In this example we want to find the biaxial strain in the (0001) plane at which the mean nearest-neighbour distance of WMoN2 (P-3m1) comes to 2.190 Å, within 0.001 Å. We answer this with calculations using PBE in Quantum ESPRESSO 7.5. Only -1, -0.5, 0, +0.5 and +1 % are available as settings for the runs, and any answer must be chosen from among them.

Our first calculation, at 0 %, yields 2.184 Å. With a value that is too low, we can use what physics tells us to pick the next setting. In this case stretching a crystal usually moves its atoms apart, which points toward +1 %, and that setting gives 2.189 Å. The run at +1 % gives 2.189 Å, which meets the target, and the search ends here after two runs.